### Selection of a crystal from crystals that contain copper by its maximum zone-centre phonon frequency without LO shift

Which of 15 crystals that contain copper reaches a maximum zone-centre phonon frequency without LO shift of 737 cm⁻¹? A deviation of up to 20 cm⁻¹ is accepted. The candidates are calculated one after the other, using PET-OMat-S+D3(BJ) in UPET.

The volume per atom of each candidate is known from earlier calculations. The values are listed below.

| candidate | volume per atom (Å³) |
|---|---|
| ScInCu2O4 (R-3m) | 13.313 |
| ZnCu2GeTe4 (I-42m) | 26.734 |
| CuSbCl4 (C2/m) | 24.513 |
| In5CuSe4S4 (Cmm2) | 25.800 |
| TiCu2PbSe4 (I-4) | 24.546 |
| CdCu2SnSe4 (I-42m) | 24.259 |
| K2CuCl4 (P4/mmm) | 28.375 |
| Cu5AgCl6 (P3m1) | 19.695 |
| LuCuAsI (P3m1) | 26.200 |
| AlInCu2O4 (R-3m) | 11.863 |
| LuCuIN (P3m1) | 19.382 |
| LuCuBiI (P3m1) | 29.247 |
| InCuO2 (R-3m) | 13.909 |
| CdCu2GeTe4 (I-42m) | 28.159 |
| CdCu2SnTe4 (I-42m) | 29.639 |

For crystals that contain copper, earlier results link the volume per atom to the maximum zone-centre phonon frequency without LO shift. A larger volume per atom mostly means a lower maximum zone-centre phonon frequency without LO shift. Candidates are chosen accordingly.

CdCu2SnSe4 is calculated first. It gives 229 cm⁻¹.

The result falls short. The search moves to a smaller volume per atom. The candidate is ScInCu2O4, at 13.313 Å³. The result is 725 cm⁻¹.

The tolerance is met. This crystal is the result of the search.